This example shows how to search for the biaxial strain in the (001) plane that brings the strain normal to the plane of VAlFe2 (Heusler) to 0.6 %, within 0.1 %. Each run is an LDA calculation in CP2K 2026.2. Each calculation has to use one of the settings listed here: -1, -0.5, +0.5 and +1 %.

Starting at +1 %, we obtain −0.6 %. With the value currently too low, we can use the fact that a crystal that is stretched in a plane usually gets thinner across it. This points us to −0.5 %, which gives 0.3 %. A linear estimate from the last two runs points to about −1.00 %. The nearest setting we can use is −1 %, and it gives 0.6 %. This lies within the tolerance, so the search is finished after three runs.